The mean nearest-neighbour distance of SrO (rock salt) as a function of share of O replaced by S

Using UPET with PET-OMAD-S+D3(BJ), we search for the share of O replaced by S giving SrO (rock salt) a mean nearest-neighbour distance of 2.79 Å, within 0.02 Å. We can run at 0, 25, 50, 75 and 100 % only.

We start at 100 % and obtain 2.95 Å.

Since the opening run used a limiting setting and its value was too high, only one side is left to try. Running 50 % next gives 2.78 Å.

That is close enough to the target of 2.79 Å, and the search stops here.